For CrMoCN (P-6m2), I determine with PBEsol calculations in the unnamed code the pressure at which the density comes to 8.13 g/cm³ within 0.01 g/cm³. Only the settings 0, 2, 4 and 8 GPa could be computed, so the answer has to be chosen from among them.

The initial run at 0 GPa gives a value of 8.04 g/cm³. At this point my result was too low. It is known that pressure raises the density, so the next setting I chose was 2 GPa, and it yielded 8.08 g/cm³. Drawing a straight line through the two most recent results, I place the target at about 4.5 GPa. The calculation at 4 GPa, the closest setting available, yields 8.13 g/cm³. This is close enough to 8.13 g/cm³ to meet the tolerance, and I stopped there.